Our target is a work function of 3.95 eV for Nb2CO (P-6m2), within 0.02 eV, and the setting to vary is the thickness of a film with (11-20) faces. Each run is a PBE calculation in Quantum ESPRESSO. Only certain settings are open to the calculations here, namely 4.5, 6, 7.5 and 9 Å.

A first calculation at 7.5 Å comes out at 4.01 eV. That is too high, and a single run does not show which way to go, so a second is made at 4.5 Å. It gives 3.67 eV. Because the target falls between the results for 4.5 Å and 7.5 Å, the next setting is 6 Å, which lies between them. It gives 3.95 eV. That lies within the tolerance, and no further runs are needed.